We go through 10 crystals that contain cobalt one at a time, computing the volume per atom with PBEsol in VASP 6.6.1, until one lands within 0.1 Å³ of 13.6 Å³.

The mean atomic mass is already known for every candidate:

| candidate | structure | mean atomic mass (u) |
|---|---|---|
| CoAg3 | Cmmm | 95.6 |
| Sr2CoNiO6 | P4/mmm | 38.9 |
| Co3Ir | P3m1 | 92.3 |
| Fe6CoGe | P4/mmm | 58.3 |
| Fe3Co2Pt7 | P-4m2 | 137.6 |
| Fe3CoNi4Pt4 | Pmm2 | 103.5 |
| FeCo2NiPd4 | Pm | 82.3 |
| Al3CoNi2 | P-3m1 | 42.9 |
| Ti3Co8W | R3m | 66.6 |
| ZrHfCoNi3Si4 | P2 | 61.7 |

Among crystals that contain cobalt, a higher mean atomic mass mostly goes with a larger volume per atom, according to earlier results. The search uses this to pick candidates.

The calculation for Co3Ir, our first pick, gives 11.6 Å³. Below target, so a higher mean atomic mass is next: Fe3Co2Pt7 (137.6 u) gives 13.6 Å³. The result meets the target of 13.6 Å³, so this crystal is the answer.